**Tuning the lattice parameter c of BaSrTi2O6 (P4/mmm) by pressure**

For BaSrTi2O6 (P4/mmm), the pressure is sought at which the lattice parameter c equals 7.7893 Å within 0.0080 Å. All runs use PBE in Quantum ESPRESSO. The data cover the settings 0, 3, 6 and 12 GPa and no others.

The search begins at 3 GPa, with a result of 7.9045 Å. At this point the value is too high. From physics, pressure usually shortens the lattice parameters, so 6 GPa comes next, with a result of 7.8617 Å. A straight line through the last two runs reaches the target at about 11.1 GPa. The nearest available setting is 12 GPa, which gives 7.7848 Å. Here the result is close enough to 7.7893 Å to fall within the tolerance, which ends the search.